For Ru5Si3 (Pbam), we look for the thickness of a film with (100) faces at which the work function comes to 4.67 eV within 0.01 eV. All runs use LDA and are done in VASP 6.6.1. Runs can be done at 5.2, 7.8, 10.4 and 13 Å, but not at any setting in between or beyond.

At 10.4 Å, the first result is 4.79 eV. That is too high, and one run does not show which way to go, so a second run is made at 5.2 Å. It gives 4.67 eV. This lies within the tolerance, and we stop here after two runs.